### Searching crystals of space group R-3m for a wanted linear thermal expansion coefficient at 300 K

Using PET-OMAD-S in UPET 0.3.1, I compute the linear thermal expansion coefficient at 300 K of one candidate after another among 10 crystals of space group R-3m until one is at 12.9 ×10⁻⁶/K to within 0.5 ×10⁻⁶/K.

The Debye temperature for every candidate is known from previous runs. Here they are:

```
candidate,elastic Debye temperature (K)
ZrV2B6,990
Ca2AsI,237
ZrNb2B6,839
Sc2TiB6,1097
Nb2MoB6,785
ZrTa2B6,682
CaSi2,502
Sr2HN,412
Ti2TaB6,905
Zr2TiB6,939
```

Earlier results for crystals of space group R-3m show that those with a higher Debye temperature mostly have a smaller linear thermal expansion coefficient at 300 K. I use this to choose the next candidate.

First run: Ti2TaB6, with a linear thermal expansion coefficient at 300 K of 6.1 ×10⁻⁶/K. That is too low, so next is a crystal with a lower Debye temperature: ZrTa2B6, at 682 K. It gives 6.4 ×10⁻⁶/K. Below target. Next candidate: CaSi2, Debye temperature 502 K, which is lower. It gives 9.2 ×10⁻⁶/K. A straight line through the last two results puts the target at a Debye temperature of about 264 K. Among those left, Ca2AsI comes nearest (237 K), and it gives 24.1 ×10⁻⁶/K. Linear estimate: Debye temperature about 436 K. Nearest remaining: Sr2HN, 412 K. Result: 18.3 ×10⁻⁶/K. I am closing this search without a match. Going by the results so far and the rule I used to pick candidates, the crystal I want should have a Debye temperature between 412 K and 502 K, but none of the untried candidates falls in that range. The closest I got, after five runs, was 9.2 ×10⁻⁶/K, for CaSi2.